The search ran over 9 crystals that contain calcium, looking for a longitudinal speed of sound of 6.224 km/s within 0.100 km/s. Candidates were calculated one after another with PET-OMat-S in UPET. What we knew going in was the mean atomic mass of each candidate, shown below.

```
candidate        structure  mean atomic mass (u)
Sr4Ca2Li3Pt3            P1                    86
Sr2CaMgCu4Sb4         C2/m                    82
BaCaMg4P4             P2/m                    40
SrCaTi2O6            Fm-3m                    32
CaAg             CsCl type                    74
Ba2CaSi6             P-3m1                    54
CaCo2O6              P-31m                    28
CaSn3           Cu3Au type                    99
CaGa2          cubic Laves                    60
```

The choice was guided by earlier results for crystals that contain calcium, where those with a higher mean atomic mass mostly had a lower longitudinal speed of sound. We picked CaSn3 to start with, and it came out at 3.158 km/s. With the result below the target, we chose Ba2CaSi6, which had a lower mean atomic mass at 54 u, and got 5.138 km/s. The linear estimate from the last two results gave a mean atomic mass of about 29 u for the target. Nearest among the rest was CaCo2O6, at 28 u, with a result of 6.178 km/s. That result met the target, and we were done after three runs.